**Picking one of the crystals of space group P4/mmm by its elastic constant C13**

We want to find, among 10 crystals of space group P4/mmm, one with an elastic constant C13 of 24 GPa, give or take 6 GPa. I calculate the elastic constant C13 with SevenNet-0 in SevenNet for one candidate after the other. Here is the formation energy of each candidate, as known from earlier calculations:

| candidate | formation energy (eV/atom) |
|---|---|
| ZrHfN2 | −1.746 |
| NaPbO2 | −1.180 |
| CrNi2Mo | −0.048 |
| DyY2ClO4 | −3.280 |
| CaOsSeO2 | −1.229 |
| BaSrGe2O6 | −2.169 |
| LiAgF2 | −1.780 |
| NiAg | 0.260 |
| KYHf2O6 | −3.227 |
| FeNi6Pt | −0.005 |

For crystals of space group P4/mmm, earlier results suggest that the formation energy and the elastic constant C13 mostly rise together: a higher formation energy tends to mean a higher elastic constant C13. I chose the candidates with this in mind.

The first candidate was NiAg, with an elastic constant C13 of 104 GPa.

Since the result is above the target, I moved to a lower formation energy and took CaOsSeO2 (−1.229 eV/atom), which gave 66 GPa.

From the two latest results, a straight line suggests a formation energy of roughly −2.875 eV/atom. Among the remaining candidates, KYHf2O6 is closest with −3.227 eV/atom. Its result was 102 GPa.

Against the rule of thumb, KYHf2O6 took the result further from the target. So the formation energy is only part of the picture, and the search continues. Since the result is above the target, I moved to a lower formation energy and took DyY2ClO4 (−3.280 eV/atom), which gave 20 GPa.

Since that is close enough to 24 GPa, this crystal is the one the search was meant to find, and the search ends after four runs.